For Ge2SiN4 (I-42d), we look for the biaxial strain in the (001) plane that gives a density of 5.19 g/cm³ within 0.01 g/cm³. The density is calculated with PBEsol, using GPAW. Runs can be done at -3.6, -2.4, -1.2 and 0 %, and at no other setting.

Starting at 0 %, the calculation gives 5.03 g/cm³. The next run uses -1.2 % and gives 5.08 g/cm³. This choice follows from two facts: the value so far is too low, and stretching a crystal usually lowers its density. A linear estimate from the last two runs puts the target near -3.8 %. We use the closest available setting, -3.6 %. It gives 5.19 g/cm³. This meets the target: at -3.6 %, the result is 5.19 g/cm³.